The task is to find, among 14 crystals of space group I4/mmm that contain platinum, a crystal with a mean nearest-neighbour distance of 2.53 Å, within 0.01 Å. Each candidate is calculated in turn with EAM in LAMMPS 22 Jul 2025.

Below, each candidate is listed with its mean atomic mass, which we already know.

| candidate | mean atomic mass (u) |
|---|---|
| Pt | 195 |
| Pt3Mo | 170 |
| Ag3Pt4 | 158 |
| NiPt2 | 150 |
| CuPt8 | 180 |
| Co2NiPt5 | 144 |
| FeNi4Pt3 | 109 |
| PdPt2 | 166 |
| Fe2NiPt | 91 |
| Au8Pt | 197 |
| Pd5Pt3 | 140 |
| Al6CuPt2 | 68 |
| Pd2Pt | 136 |
| Fe12PdPt3 | 85 |

Earlier results for crystals of space group I4/mmm that contain platinum show that those with a higher mean atomic mass mostly have a larger mean nearest-neighbour distance. We use this to guide the choice.

First up is CuPt8. Its mean nearest-neighbour distance is 2.71 Å. Since the result is above the target, we pick a crystal with a lower mean atomic mass, namely FeNi4Pt3 (109 u). It gives 2.55 Å. Linear estimate from the last two results: a mean atomic mass of about 100 u. The nearest remaining candidate is Fe2NiPt, with 91 u, and it gives 2.55 Å. That is too high, so the next candidate should have a lower mean atomic mass: Fe12PdPt3, with 85 u. It gives 2.57 Å. With Fe12PdPt3, the result went the wrong way, so the mean atomic mass clearly is not the whole story. We keep searching. We need to come down, so we try a lower mean atomic mass: Al6CuPt2 at 68 u, which gives 2.53 Å. With this result within the tolerance, we have found our crystal after five runs in total.